## Adjusting the share of Ge replaced by C to reach a target mean nearest-neighbour distance in Si5Ge6Pb (Cm)

The question was at which share of Ge replaced by C the mean nearest-neighbour distance of Si5Ge6Pb (Cm) comes to 2.12 Å, within 0.03 Å. I answered it by calculations with r2SCAN in VASP 6.6.1. Please keep in mind that the runs are restricted to 0, 33.3, 50, 83.3 and 100 %.

I began at 100 %, which gave 1.90 Å. 50 % was tried next, because the first run, made at the end of the range of settings, gave a value that was too low and left candidates on one side only. It gave 2.06 Å. Drawing a straight line through the last two results, one arrives at about 31 %. The closest setting available is 33.3 %, and it gave 2.14 Å. With this result the target is met within the tolerance, after three runs.